The question was at which strain along [111] under uniaxial stress the mean nearest-neighbour distance of KTaO3 (cubic perovskite) came to 2.157 Å, within 0.001 Å. This was answered by PBE calculations in VASP 6.6.1. Settings available for the runs: -4.5, -3, -1.5 and 0 %. Nothing in between could be run.

A first calculation at 0 % gave 2.181 Å. The value so far was too high. Since stretching a crystal usually moves its atoms apart, the next run used -3 %, on the side this pointed to, and gave 2.165 Å. From a straight line through the last two points, the target lay at about -4.5 %. At -4.5 %, the nearest available setting, the result was 2.157 Å. That met the target within the tolerance. The search was closed after three runs.